We want to find the biaxial strain in the (001) plane at which NbBiBr8 (C2/m) has a strain normal to the plane of 0.83 %, give or take 0.10 %. To find it, we run PET-OMat-S+D3(BJ) in UPET 0.3.1. Runs exist for -1.5, -0.75, +0.75 and +1.5 %. Those are the only settings we can pick from.

At -1.5 %, the first calculation comes out at 1.09 %. The current value is too high. It is known that a crystal that is stretched in a plane usually gets thinner across it. Following that, the next setting is -0.75 %, with a result of 0.54 %. The search ends without a match. Settings -1.5 % and -0.75 % are neighbours, and the target of 0.83 % lies between their results, but neither result is within the tolerance. The closer of the two is -1.5 %, at 1.09 %. Drawing a straight line between the two results, the target would be reached at about -1.15 %.